The question is which pressure brings the lattice parameter b of GeSnO4 (Cmmm) to 6.516 Å, within 0.006 Å. Calculations with PBEsol in VASP answer it. The available settings are 0, 2.5, 5 and 7.5 GPa. No others can be run.

First setting: 0 GPa. Result: 6.562 Å.

So far the result is too high. Since pressure usually shortens the lattice parameters, the next setting is 5 GPa. It gave 6.500 Å.

The runs at 0 GPa and 5 GPa bracket the target. So 2.5 GPa, in between, comes next. It gives 6.530 Å.

The results for 2.5 GPa and 5 GPa straddle 6.516 Å. These settings are neighbours. Neither result is close enough. 2.5 GPa gives the nearest value, 6.530 Å. A straight line between the two results meets the target near 3.7 GPa.